# Finding the strain along [010] under uniaxial stress that gives TiW (Cmmm) the wanted Fermi velocity

Using PBEsol in GPAW 26.7.0, we look for the strain along [010] under uniaxial stress at which TiW (Cmmm) has a Fermi velocity of 4.224 ×10⁵ m/s, give or take 0.008 ×10⁵ m/s. The workflow supports runs at -3, -1.5, 0, +1.5 and +3 % and at no other settings.

Our first run is at 0 % and gives 4.142 ×10⁵ m/s. This is below the target, and one point is not enough to show which way to move. A second run at −1.5 % gives 4.105 ×10⁵ m/s. From a straight line through the two latest points, the target should lie near +3.3 %. At +3 %, the nearest available setting, we get 4.223 ×10⁵ m/s. This is close enough to the target of 4.224 ×10⁵ m/s, and the search ends after three runs.